# Finding the biaxial strain in the (100) plane that gives Si5GeSn2 (Pm) a chosen volume per atom

The question is which biaxial strain in the (100) plane brings the volume per atom of Si5GeSn2 (Pm) to 24.79 Å³, within 0.07 Å³. Runs with GFN1-xTB in tblite are used to find it. Only the settings 0, +1.5, +3 and +4.5 % are accessible in the calculations.

Starting at +3 %, the calculation returns 25.22 Å³. The last result was too high. The correction follows from the fact that stretching a crystal usually gives it more volume. The next run was made at +1.5 %. This gave 24.75 Å³. This value is within the tolerance. The search ends after two runs. Interpolation between the calculated points gives about +1.63 % for exactly 24.79 Å³.